This search targets a band gap of 0.482 eV, within 0.010 eV, for ZnSiN2 (P3m1), varying the biaxial strain in the (0001) plane. All runs use PBE in GPAW. Calculations are available only at the following settings: 0, +0.75, +1.5 and +2.25 %.

Run 1 is made at 0 % and gives 0.615 eV. The first run used the extreme setting at one end of the available range, and its value was already too high. Only settings on one side of it could therefore bring the value down, and the next run used +1.5 %, which gave 0.483 eV. This lies within the tolerance of the target value, and the search ends here.